**Progress on adjusting pressure to bring the maximum zone-centre phonon frequency without LO shift of VZn3 (Cu3Au type) to a target value**

The question for VZn3 (Cu3Au type) is at which pressure its maximum zone-centre phonon frequency without LO shift reaches 280.39 cm⁻¹, within 2.00 cm⁻¹. We answer it with PET-OMAD-S calculations in UPET 0.3.1. Only the settings 0, 2, 4 and 8 GPa are available for runs.

A first run at 0 GPa yields 275.91 cm⁻¹.
The first run already used the setting at the end of the range, and its value came out too low. Only settings on one side remain, so the next run used 2 GPa, which gave 281.54 cm⁻¹.
The value is within the tolerance, and we stopped the search at this point, after two runs in total.
Between the runs, an interpolation suggests that 280.39 cm⁻¹ would be hit at about 1.59 GPa.